Finding the strain along [100] under uniaxial stress that gives GaIn3Se4 (Pm) the wanted band gap

To find the strain along [100] under uniaxial stress that brings the band gap of GaIn3Se4 (Pm) to 1.110 eV, within a tolerance of 0.010 eV, a sequence of HSE06@PBE calculations was run with GPAW. Before these calculations, all structures were relaxed using PBE+D3(BJ). Only the settings -3.6, -2.4, -1.2 and 0 % are accessible to the calculations, which restricts the comparison to these points.

Starting at 0 %, one obtains 0.951 eV. A value that is too low at the very end of the range leaves only the settings on one side to be tried, and the search accordingly moved to −1.2 %, where the result was 1.039 eV. The last two results, joined by a straight line, point to a setting of about −2.2 %. The nearest one, −2.4 %, gives 1.113 eV. The result is therefore close enough to the target, and the search concluded after three runs.